We look for the pressure at which the lattice parameter c of Ga2In2Se3S (P3m1) reaches 15.8628 Å, within 0.0200 Å, and answer this with PBE+D3(BJ) calculations in GPAW 26.7.0. We restrict the search to 0, 0.5, 1 and 2 GPa, since the setup allows runs at these settings only.

At 2 GPa, the first calculation yields 15.6730 Å.

The result so far is too low. Since pressure usually shortens the lattice parameters, the search moves to 0.5 GPa, which gives 16.0019 Å.

The last two runs define a straight line that meets the target at roughly 1.13 GPa. We take 1 GPa, the nearest available setting, and obtain 15.8729 Å.

This lies within the tolerance, and the search closes after three runs.

The table below lists all runs described above, in the order in which we made them.

| pressure (GPa) | c (Å) |
|---|---|
| 2 | 15.6730 |
| 0.5 | 16.0019 |
| 1 | 15.8729 |